Search over share of O replaced by P for MoSn3O8 (Cmmm). Target density of states near the Fermi level: 0.231 states/eV per atom within 0.004 states/eV per atom. Each run is a PBEsol calculation in the unnamed code. The choice is limited to 0, 3.12, 6.25 and 12.5 %. Runs at other settings are not possible.

First setting 0 %. The value comes out as 0.259 states/eV per atom. An extreme setting was used for the first run. The value it gave was too high. The search can only move one way from there. 3.12 % came next. It gave 0.241 states/eV per atom. A straight line through the last two runs reaches the target at about 4.9 %. The nearest available setting is 6.25 %. It gives 0.231 states/eV per atom. This lies within the tolerance. The search ends.

Each run from the steps above is listed here. The order is the order of the runs.

```
share replaced (%)  DOS within 0.4 eV of the Fermi level (states/eV per atom)
0                                                                       0.259
3.12                                                                    0.241
6.25                                                                    0.231
```